This section determines the share of Ba replaced by Sr for which the mean nearest-neighbour distance of BaAlGeH (P3m1) is 2.121 Å within 0.001 Å. All runs use PET-OMAD-S in UPET. Runs are available at 0, 33.3, 66.7 and 100 % and at no intermediate or further settings.

The run at 0 % is the first and gives 2.150 Å. The first run used a setting at one end of the available range, and the result was too high. Only settings on one side are therefore left, and 66.7 % was run next. It gave 2.130 Å. A straight line through the last two runs reaches the target at about 97 %. The nearest available setting is 100 %, which gives 2.121 Å. This is within the tolerance, so the search ends after three runs.

For reference, the runs described above are collected in the table below in the order in which they were made.

| share replaced (%) | mean nearest-neighbour distance (Å) |
|---|---|
| 0 | 2.150 |
| 66.7 | 2.130 |
| 100 | 2.121 |